Target: a defect formation energy of 2.793 eV, within 0.050 eV, among 9 titanium vacancies in crystals that contain aluminium. Calculations run one candidate at a time, with PBEsol in GPAW. Outward shift of the neighbours of each candidate, from earlier calculations:

```
candidate    crystal structure                                                               defect  mean outward shift of neighbours (Å)
TiTaAl2                   Pmmm                                         Ti vacancy, cell of 31 atoms                                −0.022
Ti3Al8Mo                  Amm2                           Ti vacancy (site 3 of 3), cell of 35 atoms                                −0.036
Ti2TaNbAl12               Pmmm                                         Ti vacancy, cell of 31 atoms                                −0.014
Ti2AlN                P6_3/mmc                                         Ti vacancy, cell of 31 atoms                                 0.064
Ti3Al                 P6_3/mmc                                         Ti vacancy, cell of 23 atoms                                −0.021
TiAl3                   I4/mmm                                         Ti vacancy, cell of 35 atoms                                −0.023
TiAl4Mo                   Amm2  Ti vacancy, −1% biaxial strain in the (010) plane, cell of 35 atoms                                −0.032
TiAlGa                  I4_1md           Ti vacancy (next to 6 Al, 4 Ga and 2 Ti), cell of 23 atoms                                −0.033
TiAl2Cu                 P4/mmm                                         Ti vacancy, cell of 31 atoms                                −0.025
```

Guide for the choice: in earlier results for titanium vacancies in crystals that contain aluminium, outward shift of the neighbours and defect formation energy mostly rise together, a larger outward shift of the neighbours with a higher defect formation energy.

The search begins with the Ti vacancy in TiAl2Cu, whose defect formation energy is 1.931 eV.

Since the value is too low, the Ti vacancy in Ti2TaNbAl12 is tried next for its larger outward shift of the neighbours of −0.014 Å. It gives 2.773 eV.

That matches the target of 2.793 eV within the tolerance. Search done after two runs.